# Selecting from crystals that contain scandium by effective electron mass

The aim is to find, among 12 crystals that contain scandium, a crystal whose effective electron mass is 1.968 mₑ to within 0.020 mₑ. Candidates are calculated one after another using PBEsol in VASP 6.6.1. The structures used here are those obtained from an earlier relaxation with PBE.

For each candidate, the band gap has already been calculated. These values are as follows.

```
candidate   structure  band gap (eV)
ScAlIn2N4       P-42m          1.325
Sc3Zn2GaO8         Cm          2.549
Sc3AlGa2N6         Cm          2.373
Sc3Al2InN6       P4mm          0.349
ScZn2Ga3O8       R-3m          2.318
ScNbO4           Cmmm          2.031
ScZnInO4          R3m          1.671
Sc2Si2O7         C2/m          4.279
YSc2InN4          R3m          0.700
Rb2KScH6        Fm-3m          2.781
Sc3Al2N5         Immm          0.462
ScAlGa4N6          Cm          2.522
```

Previous calculations on crystals that contain scandium show that a larger effective electron mass is mostly found together with a larger band gap. The next candidate is chosen with this in mind. ScNbO4 is calculated first. Its effective electron mass is 0.822 mₑ. Since the value falls short of the target, the next candidate has a larger band gap. This is Sc2Si2O7 (4.279 eV), which yields 1.971 mₑ. This candidate satisfies the target within the tolerance, which completes the search after two runs.